# Finding the pressure that gives AlBN2 (Amm2) a set lattice parameter c

At which pressure would the lattice parameter c of AlBN2 (Amm2) come to 15.0852 Å, within 0.0004 Å? We answered this with rev-vdW-DF2 runs in VASP 6.6.1. Only the settings 0, 1, 2 and 3 GPa were accessible to the calculations.

We started at 0 GPa, which gave 15.0799 Å. With the first run at one end of the range and its value too low, the remaining settings all lay on one side. We ran 2 GPa next and obtained 15.0851 Å. This met the target of 15.0852 Å within the tolerance after two runs in total.